Search for a target shear modulus among crystals that contain cadmium

This entry documents a search among 9 crystals that contain cadmium for a shear modulus of 19 GPa (tolerance 1 GPa), evaluating candidates individually with MACE-MPA-0 in MACE 0.3.16. Values of formation energy from earlier calculations are available for all candidates and are shown here.

| candidate | formation energy (eV/atom) |
|---|---|
| Zn2CdTe2S (Cm) | -0.5438 |
| MgCdO2 (Pmmn) | -1.9345 |
| SrCd2P2 (P-3m1) | -0.6083 |
| AlCd2AgTe4 (Amm2) | -0.4111 |
| Li3Cd (Cu3Au type) | -0.1687 |
| NaGaCd2 (F-43m) | -0.0522 |
| Mg3Cd5O8 (Pm) | -1.7347 |
| CdCu2SnO4 (P-31m) | -1.1441 |
| ZnCdGe2O6 (R3) | -1.6342 |

For crystals that contain cadmium, earlier results indicate that formation energy and shear modulus mostly move in opposite directions. Candidates with a higher formation energy are therefore expected to have a lower shear modulus. For Li3Cd, the first crystal calculated, the shear modulus is 10 GPa. This result is too low. A crystal with a lower formation energy is therefore next. This is Zn2CdTe2S, with a formation energy of -0.5438 eV/atom. It gives 20 GPa. The search therefore ends with this crystal, having required two runs in total.